The search concerns HfGe3O8 (Immm): which strain along [010] under uniaxial stress gives a band gap of 1.49 eV, within 0.01 eV? It is carried out with LDA (VWN) in FLEUR. Structures were relaxed beforehand with PBEsol, not with the method used here. No settings other than -1.5, -0.75, 0, +0.75 and +1.5 % are available for runs.

The first run is made at 0 %. Result: 1.56 eV. This lies above the target. For a second point, the run at -0.75 % gives 1.61 eV. A linear estimate from the last two runs puts the target near +1.05 %. The closest setting available is +0.75 %, which gives 1.52 eV. A straight line through the last two runs reaches the target at about +1.25 %. The nearest available setting, +1.5 %, gives 1.48 eV. This is close enough to the target. The search was completed in four runs.